The task is to identify which of 10 crystals that contain copper has a minimum optical phonon frequency of 97.32 cm⁻¹ within 2.00 cm⁻¹. Candidates are calculated one after another with PET-OMat-S, using UPET.

For each candidate, the bulk modulus has been obtained in earlier calculations. These values are collected in the table below.

```
candidate   structure  bulk modulus (GPa)
GaCu6Pt        P4/mmm              146.79
TiCoCu2Se4      I-42m               68.13
HfTiCu2Ge2       I4mm              132.28
Mg2InCuS4       I-42m               59.61
Al5NiCu           R3m               98.91
NiCuAgSn         Pmm2              108.69
Cu8Ru          I4/mmm              153.85
Cu3AuSn4         C2/m               76.23
Co3Ni2Cu2        I4mm              172.54
ZnCu2GeSe4        I-4               60.77
```

For crystals that contain copper, a higher bulk modulus has been found in earlier results to go mostly with a higher minimum optical phonon frequency, and the selection was guided accordingly.

For TiCoCu2Se4, the first candidate, the minimum optical phonon frequency is calculated to be 52.11 cm⁻¹.

A crystal with a higher bulk modulus is required because the result lies below the target. HfTiCu2Ge2, with a bulk modulus of 132.28 GPa, is calculated next and gives 94.27 cm⁻¹.

The straight line through the latest two results reaches the target near a bulk modulus of 136.92 GPa. GaCu6Pt, whose bulk modulus of 146.79 GPa is the closest of the remaining candidates, is calculated next and gives 96.69 cm⁻¹.

This crystal is thus the one sought, and no further candidates were calculated. In total, three runs were made.